Matching a given minimum direct gap among crystals of space group R3m

Which of 11 crystals of space group R3m has a minimum direct gap of 1.770 eV, within 0.060 eV? To answer this, the minimum direct gap is computed for each candidate in turn, with r2SCAN in the unnamed code.

The candidates and their mean nearest-neighbour distances, taken from earlier calculations, are as follows.

```
candidate     mean nearest-neighbour distance (Å)
Al3Ga2Sb2P3                                  2.42
AlGa2In2As5                                  2.49
YSc2GaN4                                     2.25
B5SbAsP3                                     2.00
Zn2Cd2SeS3                                   2.43
YSc2InN4                                     2.30
CaAl4As4Se                                   2.49
YSc2AlN4                                     2.23
GaIn3As2P2                                   2.51
ZrTiSn2O6                                    2.00
Zn3Cd2Te3Se2                                 2.63
```

For crystals of space group R3m, a larger mean nearest-neighbour distance has in earlier results usually been accompanied by a smaller minimum direct gap. The next candidate was selected accordingly.

Starting with CaAl4As4Se, the calculated value is 1.637 eV. The value falls short of the target. The next candidate therefore has a smaller mean nearest-neighbour distance: Zn2Cd2SeS3, at 2.43 Å, which gives 1.624 eV. The calculation for Zn2Cd2SeS3 moved the result away from the target, in contradiction to the rule of thumb. The mean nearest-neighbour distance alone does not decide the outcome, and further candidates are calculated. To raise the result, a candidate with a smaller mean nearest-neighbour distance is selected: Al3Ga2Sb2P3 (2.42 Å), giving 0.270 eV. Al3Ga2Sb2P3 does not follow the rule of thumb, as its result lies further from the target. Factors other than the mean nearest-neighbour distance thus contribute. The search proceeds. To raise the result, a candidate with a smaller mean nearest-neighbour distance is selected: B5SbAsP3 (2.00 Å), giving 1.745 eV. As the result lies within the tolerance, the search ended with this crystal.